We have 15 crystals of four elements and want the one with a formation energy of −2.32 eV/atom, allowing 0.08 eV/atom. The formation energy is calculated with PBEsol in the unnamed plane-wave code for one candidate at a time.

Each candidate comes with a known mean atomic mass, shown in this table.

\begin{tabular}{lrr}
\hline
candidate & structure & mean atomic mass (u) \\
\hline
Ti3GeN4O2 & P1 & 30.43 \\
Ti6NbCu4Mo & Pmmm & 60.85 \\
MgZnHgTe3 & Cm & 112.18 \\
NaMgGaO3 & C2/c & 27.50 \\
CdCuGe2P4 & I-4 & 55.64 \\
NaLuRhSb & P-43m & 105.66 \\
Sr2SeSO6 & Pm & 38.23 \\
Y2ScGaN4 & R-3m & 43.56 \\
Zn3HgTeS3 & Cm & 77.56 \\
Ba2GaIn3O8 & P3 & 58.35 \\
FeCu2SnSe4 & I-42m & 77.19 \\
AlGa2InS6 & R3 & 47.36 \\
Ga5SbAs3P & R3m & 72.61 \\
CsEuGa4H4 & P2/m & 56.78 \\
Si4GeSnO12 & C222 & 27.54 \\
\hline
\end{tabular}

Among crystals of four elements, earlier results show the formation energy mostly rising with the mean atomic mass: a higher mean atomic mass usually means a higher formation energy. This guides the search. We start with Y2ScGaN4. Its formation energy is −1.40 eV/atom. Too high. Next is Si4GeSnO12, whose mean atomic mass is lower, at 27.54 u. Its result is −2.36 eV/atom. That meets the target of −2.32 eV/atom within the tolerance, so this is the crystal we wanted.